We look for the biaxial strain in the (0001) plane at which Al2SeS (P-6m2) has a volume per atom of 23.24 Å³ (to within 0.04 Å³), using PBE+D3(BJ) in VASP. Runs can be performed at 0, +0.8, +1.6 and +2.4 %, but not at any intermediate setting.

A first run at 0 % gives 22.94 Å³. Because stretching a crystal usually gives it more volume, a value that is too low points toward +1.6 %. That run gives 23.48 Å³.

The last two runs suggest, on a straight line, a setting of about +0.89 %. We use +0.8 % and get 23.22 Å³. That result meets the target of 23.24 Å³ within the tolerance, and we stop after three runs.